Here there are 13 crystals of space group C2 that contain sulfur, and the goal is the one whose Debye temperature comes to 298.6 K, within 5.0 K. Each candidate is calculated separately with Stillinger-Weber, using LAMMPS 22 Jul 2025.

The earlier calculations give us the volume per atom of every candidate, as the table shows:

```json
[
  {"candidate": "Hg6TeS5", "volume per atom (Å³)": 26.4},
  {"candidate": "Zn4Te2SeS", "volume per atom (Å³)": 24.9},
  {"candidate": "CdHg5Te2Se2S2", "volume per atom (Å³)": 28.7},
  {"candidate": "Cd6TeS5", "volume per atom (Å³)": 26.2},
  {"candidate": "Zn2Cd4TeS5", "volume per atom (Å³)": 24.5},
  {"candidate": "Zn4Hg2Te4SeS", "volume per atom (Å³)": 27.6},
  {"candidate": "Zn6TeSe3S2", "volume per atom (Å³)": 22.8},
  {"candidate": "Zn6Te2Se3S", "volume per atom (Å³)": 24.2},
  {"candidate": "Cd2HgTeSeS", "volume per atom (Å³)": 28.6},
  {"candidate": "Hg6TeSe3S2", "volume per atom (Å³)": 27.9},
  {"candidate": "Zn2Cd4Te4SeS", "volume per atom (Å³)": 29.4},
  {"candidate": "Cd4Hg2Te4SeS", "volume per atom (Å³)": 31.3},
  {"candidate": "Zn2Cd4Te3S3", "volume per atom (Å³)": 27.4}
]
```

For crystals of space group C2 that contain sulfur, earlier results show that the volume per atom and the Debye temperature mostly move in opposite directions, with a larger volume per atom going along with a lower Debye temperature, and that guides the search.

The first candidate is Zn4Hg2Te4SeS, with a Debye temperature of 199.0 K.

Since that is too low, Zn6Te2Se3S, with a smaller volume per atom of 24.2 Å³, is next. Result: 289.0 K.

We're below the target, so we pick Zn6TeSe3S2, whose volume per atom of 22.8 Å³ is smaller. That gives 303.2 K.

That settles it: this crystal is the one we were looking for.